The question is which of 12 crystals of three elements has a minimum direct gap of 2.1 eV, within 0.1 eV. The minimum direct gap is calculated for one candidate at a time with PBEsol+D3 in SIESTA. The calculations were done on structures that had previously been relaxed with PBE+D3(BJ). Already available for all candidates is the mean atomic mass, as listed below.

| candidate | structure | mean atomic mass (u) |
|---|---|---|
| Ga8TeSe7 | P3m1 | 77.4 |
| ZnGa2S4 | P-42m | 47.6 |
| GaTlS2 | P3m1 | 84.6 |
| Ga2TeSe | R3m | 86.5 |
| ZnGa2S4 | spinel | 47.6 |
| ZnGa2S4 | I-42m | 47.6 |
| MgIn2Se4 | R-3m | 81.4 |
| Mg3H4O5 | P-3m1 | 13.1 |
| GaIn3S4 | P3m1 | 67.8 |
| Sn3Se2S4 | P-1 | 71.4 |
| In2SeS | P-3m1 | 85.2 |
| ZnGa2S4 | I-4 | 47.6 |

Previous calculations on crystals of three elements mostly show a smaller minimum direct gap for those with a higher mean atomic mass. The search was guided accordingly.

The search is started with MgIn2Se4. Its minimum direct gap is found to be 0.3 eV.

The result is below the target. ZnGa2S4 (P-42m), whose mean atomic mass is lower (47.6 u), is calculated next, and 2.2 eV is obtained.

The target of 2.1 eV is met within the tolerance, so this crystal is the one that was looked for.